# A search among crystals that contain scandium for a given effective electron mass

One of 15 crystals that contain scandium with an effective electron mass of 2.29 mₑ, within a tolerance of 0.02 mₑ, is sought. The candidates are calculated in turn with LDA, using VASP 6.6.1.

Values of the band gap are available from earlier calculations for all candidates and are summarised in the following table.

| candidate | structure | band gap (eV) |
|---|---|---|
| Y2Sc6AlInN10 | P1 | 0.36 |
| YSc2InN4 | I4/mmm | 0.52 |
| YScAl2N4 | Pmmm | 0.54 |
| ScIn3O6 | R3 | 2.27 |
| Sc2AlGa2N5 | R3m | 0.62 |
| YSc2InN4 | Pmm2 | 0.61 |
| Sc3Al2InN6 | C2/m | 1.21 |
| ScGa3O6 | R3 | 3.57 |
| Sc3AlO6 | R-3 | 4.05 |
| ScInN2 | Pmmn | 1.68 |
| Lu2ScGaS6 | P-6m2 | 0.61 |
| Sc2AlInN4 | P2/m | 1.29 |
| Sc6GaInN8 | Immm | 0.46 |
| Sc3InO6 | Cm | 3.62 |
| Y2Sc2InN5 | C2/m | 0.58 |

Earlier results for crystals that contain scandium show that those with a larger band gap mostly have a larger effective electron mass. This is used to guide the choice of candidates.

For the first candidate, Sc6GaInN8, the calculation gives 0.22 mₑ.

Since the value falls short of the target, a candidate with a larger band gap is chosen, namely Sc3AlO6 (4.05 eV). The calculation yields 2.28 mₑ.

This crystal meets the target of 2.29 mₑ within the tolerance and is thus the one that was sought. The search required two runs.